Given 9 crystals that contain zirconium, we look for one whose degree of spin polarisation near the Fermi level equals 56.55 % within 2.00 %, calculating candidates one by one with PBE in Quantum ESPRESSO 7.5. Before the calculations, each structure was relaxed using PBEsol.

For all candidates, the mean atomic mass is available beforehand:

\begin{tabular}{lrr}
\hline
candidate & structure & mean atomic mass (u) \\
\hline
ZrTi2PbO6 & I-42m & 49 \\
ZrRu2N3 & I4/mmm & 56 \\
ZrHfCrN3 & I4mm & 61 \\
ZrHfVN3 & Imm2 & 60 \\
ZrVTe8 & P422 & 116 \\
Zr2VMo2N5 & R3m & 50 \\
Zr2VN & P6\_3/mmc & 62 \\
ZrVIrSi2 & I-4m2 & 78 \\
Ca2ZrMnBi4 & P-4m2 & 133 \\
\hline
\end{tabular}

Among crystals that contain zirconium, a higher mean atomic mass mostly goes with a higher degree of spin polarisation near the Fermi level, according to earlier results. The search uses this rule. The first run concerns Zr2VN and gives 28.49 %. This is too low, so a crystal with a higher mean atomic mass is tried next: ZrVTe8, whose mean atomic mass is 116 u. It gives 18.47 %. The result for ZrVTe8 moved away from the target, against the rule of thumb. The mean atomic mass is therefore not the only factor. The search continues. Since the result is too low, we turn to Ca2ZrMnBi4, which has a higher mean atomic mass (133 u). It gives 55.98 %. The condition is satisfied, and the search is complete after three runs.